Which of 15 crystals that contain tin has a density of 3.9 g/cm³, within 0.4 g/cm³? We calculate the density one candidate at a time with PBEsol in GPAW 26.7.0. For each candidate, the mean atomic mass is already known:

| candidate | mean atomic mass (u) |
|---|---|
| Sn5PbC6 (P3m1) | 73 |
| SnPb2Se2S (Immm) | 121 |
| HfTiSn2S8 (C2/m) | 60 |
| AgAu2Sn (F-43m) | 155 |
| SiGe6Sn5 (P3m1) | 88 |
| CdSn2As2 (R-3m) | 100 |
| Au3Sn (Fm-3m) | 177 |
| Ag3PtSn4 (P2/m) | 124 |
| Si2Sn (I4_1/amd) | 58 |
| Ag5AuSn6 (P-3m1) | 121 |
| Cd2SnTe2Se (P-3m1) | 113 |
| Ag2Sn (R-3m) | 111 |
| SnS (wurtzite) | 75 |
| Ge2SnPb2C (I-4m2) | 115 |
| GeSn (Imm2) | 96 |

To choose candidates, we use a trend from earlier results: among crystals that contain tin, a higher mean atomic mass mostly comes with a higher density.

A first calculation for Sn5PbC6 yields 7.4 g/cm³. The value lies above the target, so the next candidate has a lower mean atomic mass: Si2Sn at 58 u, giving 4.0 g/cm³. With this the target 3.9 g/cm³ is reached, and this crystal is our answer. The search uses two runs.